Tuning the band gap of MgSiO3 (R-3) by biaxial strain in the (0001) plane

At which biaxial strain in the (0001) plane does the band gap of MgSiO3 (R-3) come to 6.8 eV, within 0.1 eV? The question is addressed by calculations with PBE+D3, carried out in GPAW. Structural relaxation preceded the calculations and was carried out with r2SCAN. Calculations are available only at -3, -1.5, 0, +1.5 and +3 %, so the question can be answered only for these settings.

A first calculation is made at 0 % and gives 6.3 eV. Because the value falls short of the target and one run gives no direction, the next calculation is made at -3 %, with the result 6.8 eV. This lies within the tolerance, and the search ends.